Target in-plane stress of Mo2TeSe3 (P3m1): scan over biaxial strain in the (0001) plane

The in-plane stress of Mo2TeSe3 (P3m1) was to be brought to -2.196 GPa, within 0.200 GPa, by choice of the biaxial strain in the (0001) plane. The runs used PBE+D3(BJ) in GPAW 26.7.0. Runs were possible only at the following settings: -1, -0.5, +0.5 and +1 %.

At +1 %, the first run gave 1.973 GPa. The result up to this point was too high, and more stretching needs more tensile stress. The search therefore went on with -0.5 %, which gave -1.035 GPa.

A straight line through the last two runs reached the target at about -1.08 %. The nearest setting available, -1 %, gave -2.116 GPa. The result fell within the tolerance, and no further runs were needed.